A minimum direct gap of 1.613 eV, within 0.060 eV, is the target for a search among 8 crystals of space group Pmc2_1. The calculations use PBEsol in GPAW, one candidate after another. The mean nearest-neighbour distance of each candidate is known from earlier calculations and is listed below.

| candidate | mean nearest-neighbour distance (Å) |
|---|---|
| SrCaH4 | 2.3331 |
| KHS | 1.9518 |
| TaSbO5 | 1.9200 |
| Al2AsP | 2.3927 |
| ZrTiO4 | 1.8925 |
| Zn2SeS | 2.3502 |
| TiGeO4 | 1.8239 |
| ZnCdSe2 | 2.4869 |

Earlier results for crystals of space group Pmc2_1 show that those with a larger mean nearest-neighbour distance mostly have a smaller minimum direct gap. This guides the choice among the candidates.

1. Starting with KHS, the result is 3.002 eV.
2. To lower the result, a crystal with a larger mean nearest-neighbour distance is taken: Zn2SeS (2.3502 Å). Its result is 1.623 eV.

This crystal meets the target of 1.613 eV within the tolerance and is the one that was looked for.